# Finding the biaxial strain in its plane at which GeP (single layer) reaches a given electron affinity

At which biaxial strain in its plane would the electron affinity of GeP (single layer) come to 3.952 eV, within 0.020 eV? This was determined by PW91 calculations in SIESTA. Structural relaxation had been done earlier with PBEsol, and those structures were used as input. Only the settings -2.4, -1.2, 0, +1.2 and +2.4 % were available for the runs.

Starting at 0 %, the calculated value was 3.884 eV. The result was too low. With only one point, the direction was unknown, so -2.4 % was tried next, and it gave 3.730 eV.

The last two runs, joined by a straight line, pointed to about +1.1 %. At +1.2 %, the closest available setting, the result was 3.958 eV. The tolerance was met at this point, and the search ended.